Target: a Young's modulus of 664 GPa for Ir (fcc), within 3 GPa. Setting: pressure. Method: PET-OMAD-S in UPET. For this, the options are 0, 4, 8 and 12 GPa, with nothing outside that list.

The first run, at 8 GPa, gives 683 GPa.

This is too high, and the right direction is not yet known. At 4 GPa, the second run gives 664 GPa. That falls within tolerance, which finishes the search in two runs.